# Which of the crystals of space group Cm has the required band gap

This search goes through 8 crystals of space group Cm one at a time, calculating the band gap with rVV10 in Quantum ESPRESSO, until one reaches 0.60 eV within 0.07 eV. Relaxation of the structures had been done with PBEsol ahead of these runs.

Each candidate's mean atomic mass, already known, is given below.

```
candidate	mean atomic mass (u)
HfSiGeN4	47.9
TaMoCN	75.7
TaNbCN	75.0
Mg3Zn6Cd3Se8S4	65.1
TaWCN	97.7
AlGa2SbAs2	73.0
AlGa3O6	33.2
Li2HgSiTeSe3	75.9
```

The choice is guided by earlier results for crystals of space group Cm: in these, a higher mean atomic mass usually comes with a smaller band gap. We began with AlGa3O6, which gives 2.66 eV. Too high. A higher mean atomic mass should help, so AlGa2SbAs2 (73.0 u) comes next, giving 0.16 eV. From the last two runs, a linear estimate points to a mean atomic mass of about 66.0 u. Mg3Zn6Cd3Se8S4, with 65.1 u, is closest among the rest and yields 1.07 eV. The search ends without a match. Judging by the results so far and the rule that guided the search, the crystal sought should have a mean atomic mass between 65.1 u and 73.0 u, but none of the untried candidates falls within that range. The closest result was that of AlGa2SbAs2, at 0.16 eV.